Which of 12 crystals that contain silicon has a mean nearest-neighbour distance of 2.707 Å, within 0.040 Å? The mean nearest-neighbour distance is calculated with r2SCAN in GPAW 26.7.0, one candidate at a time. Each candidate's mean atomic mass is known beforehand and given below.

| candidate | mean atomic mass (u) |
|---|---|
| SiGe4Sn3 (R3) | 84.34 |
| SiCO4 (F-43m) | 17.35 |
| ZrSi2GeO8 (C2/m) | 29.00 |
| SiSn3 (P-4m2) | 96.05 |
| Si2GeSnO8 (C2) | 31.29 |
| Al2Co4Si3Ge (Cm) | 44.66 |
| SiGe (NiAs type) | 50.36 |
| Pt4Si3Ge (P2_1) | 117.15 |
| PdIrSi2 (Pmn2_1) | 88.70 |
| HfTaSi3Ge (Cm) | 86.05 |
| Li2Ga2SiGe (P-4m2) | 42.34 |
| TiSi2 (Fddd) | 34.68 |

Among crystals that contain silicon, a higher mean atomic mass has mostly gone with a larger mean nearest-neighbour distance in earlier results, and the choice follows this. Start with HfTaSi3Ge: 2.552 Å. Too low, hence SiSn3, with mean atomic mass 96.05 u, which is higher. It gives 2.684 Å. This is the crystal sought. The search took two runs.